For BN (Fmm2), which biaxial strain in the (010) plane gives a density of 2.36 g/cm³ within 0.01 g/cm³? Calculations with rev-vdW-DF2 in VASP answer this. We can run at -1, -0.5, 0, +0.5 and +1 % and at no other setting.

Start at +0.5 %. Result: 2.28 g/cm³.
Current result: too low. From physics, stretching a crystal usually lowers its density. So the search moves to -0.5 %. Result: 2.33 g/cm³.
A straight line through the last two runs reaches the target at about -1.10 %. The nearest available setting is -1 %. It gives 2.35 g/cm³.
This falls within the tolerance, and the search is done.